Among 12 films that contain cobalt, we look for a net spin moment per atom of 0.52 μB, allowing 0.08 μB. Candidates are calculated one after another with PBE in VASP 6.6.1. Earlier calculations provide the following densities of states near the Fermi level for the candidates.

<table>
<tr><th>candidate</th><th>crystal structure</th><th>film</th><th>DOS within 0.2 eV of the Fermi level (states/eV per atom)</th></tr>
<tr><td>Co2RhRu(110)</td><td>P4/mmm</td><td>3.7 Å</td><td>1.696</td></tr>
<tr><td>FeCo3B2(110)</td><td>Fmm2</td><td>5.5 Å</td><td>0.923</td></tr>
<tr><td>Co2Cu4Ag(100)</td><td>C2/m</td><td>15.8 Å</td><td>0.776</td></tr>
<tr><td>TiCo(110)</td><td>CsCl type</td><td>10.5 Å</td><td>0.848</td></tr>
<tr><td>Co2Pd7(110)</td><td>–</td><td>12 Å, Co at the surface</td><td>1.595</td></tr>
<tr><td>CoNiCuSn(010)</td><td>P2_1/m</td><td>8.6 Å</td><td>0.982</td></tr>
<tr><td>HfCoSi(110)</td><td>–</td><td>8 Å, Co at the surface</td><td>0.766</td></tr>
<tr><td>Fe5Co(010)</td><td>Cmmm</td><td>4.0 Å</td><td>1.050</td></tr>
<tr><td>Co2Pd3(001)</td><td>–</td><td>10 Å, Co at the surface</td><td>1.238</td></tr>
<tr><td>CoNi3PdPt(100)</td><td>–</td><td>13 Å, Pd at the surface</td><td>1.399</td></tr>
<tr><td>MnCoB2(100)</td><td>Pmn2_1</td><td>9.1 Å</td><td>0.522</td></tr>
<tr><td>MnFe2Co(010)</td><td>Imm2</td><td>8.1 Å</td><td>1.131</td></tr>
</table>

Earlier results for films that contain cobalt show that those with a higher density of states near the Fermi level mostly have a larger net spin moment per atom, which guides our choice among them. Our first calculation, for Co2Pd3(001), yields 1.00 μB. The value is above the target. The next candidate should have a lower density of states near the Fermi level. Fe5Co(010) has 1.050 states/eV per atom, and it gives 2.54 μB. The result for Fe5Co(010) moved away from the target, against the rule of thumb, so the density of states near the Fermi level is not all that counts. We continue the search. To bring the value down, the search moves to a lower density of states near the Fermi level and takes MnCoB2(100) (0.522 states/eV per atom), which gives 0.51 μB. The search ends here, since this crystal is the one that matches 0.52 μB.